Finding the pressure that gives SrF2 (fluorite) a desired volume per atom

At which pressure does the volume per atom of SrF2 (fluorite) come to 14.44 Å³, within a tolerance of 0.10 Å³? To answer this, a series of SCAN calculations was run in GPAW 26.7.0. Calculations are available only at 0, 5, 10, 15 and 20 GPa, so the answer can be given only in terms of these settings.

At 0 GPa, the initial run produces 16.11 Å³. The present value is too high. Given that pressure lowers the volume per atom, the appropriate step is towards 5 GPa, and the run at that setting returned 15.19 Å³.

A linear estimate from the two latest runs gives about 9.1 GPa for the target, and the nearest available setting, 10 GPa, produces 14.50 Å³. The search concludes at 10 GPa with a value of 14.50 Å³, meeting the target of 14.44 Å³ after three runs.